I ask which of 8 crystals of space group P3m1 has an elastic constant C33 of 61 GPa, within 10 GPa, and calculate the elastic constant C33 one candidate at a time with PET-MAD-S 1.6 in UPET. Earlier calculations give the volume per atom for each candidate, as summarised below.

\begin{tabular}{lr}
\hline
candidate & volume per atom (Å³) \\
\hline
Si11Sn & 21.3 \\
ScIn5N6 & 15.4 \\
ZnPbSe2 & 30.3 \\
GaCuTeSe & 24.7 \\
NbVBC & 10.5 \\
YAl2Ga3N6 & 12.1 \\
Al2In4PN5 & 15.0 \\
Zn2Cd2SeS3 & 23.2 \\
\hline
\end{tabular}

In earlier results for crystals of space group P3m1, candidates with a larger volume per atom mostly showed a lower elastic constant C33. I choose the next candidate accordingly.

I begin with Zn2Cd2SeS3 and find an elastic constant C33 of 118 GPa. The result exceeds the target. I therefore choose GaCuTeSe, whose volume per atom is larger at 24.7 Å³, and obtain 105 GPa. Drawing a straight line through the two most recent results, I place the target at a volume per atom of about 29.8 Å³. Among those left, ZnPbSe2 (30.3 Å³) lies nearest and gives 35 GPa. I conclude the search after three runs without finding the wanted crystal. The search rule, together with the computed values, places the required volume per atom between 24.7 Å³ and 30.3 Å³, and none of the candidates not yet tried lies there. Of all results, the value for ZnPbSe2, 35 GPa, came closest.